## Finding a crystal with the wanted substitution energy among silicon-doped crystals that contain oxygen

The question is which of 9 silicon-doped crystals that contain oxygen has a substitution energy of 1.22 eV, within 0.20 eV. I calculated candidates one at a time using MACE-MPA-0 in MACE. The table below gives the change in volume per atom of each candidate, taken from earlier calculations.

| candidate | crystal structure | defect | change in volume (%) |
|---|---|---|---|
| ZrO2 | P2_1/c | Si-doped, cell of 24 atoms | 1.57 |
| Sc6In2O | Fm-3m | Si-doped, cell of 36 atoms | -1.62 |
| ScZnAlO4 | R3m | Si-doped, cell of 28 atoms | -0.27 |
| AlAgO2 | P6_3/mmc | Si-doped, cell of 32 atoms | -0.58 |
| Mg2GeSnO6 | R3 | Si-doped, cell of 40 atoms | -1.20 |
| ScGaIn2O6 | R3 | Si-doped, cell of 40 atoms | -1.40 |
| MgAl2O4 | Imma | Si-doped, cell of 28 atoms | -0.07 |
| Al2O3 | R3m | Si-doped, cell of 35 atoms | -0.73 |
| AlGaO3 | R-3 | Si-doped, cell of 40 atoms | -1.23 |

In earlier results for silicon-doped crystals that contain oxygen, the substitution energy is mostly higher when the change in volume per atom is larger. This trend guides the choice.

The search starts at Si-doped ScZnAlO4, whose substitution energy is 1.85 eV.

Above the target, so I went to a smaller change in volume per atom. Si-doped AlAgO2 (-0.58 %) gives 1.12 eV.

This crystal fits the target within the tolerance, and I stopped the search after two runs.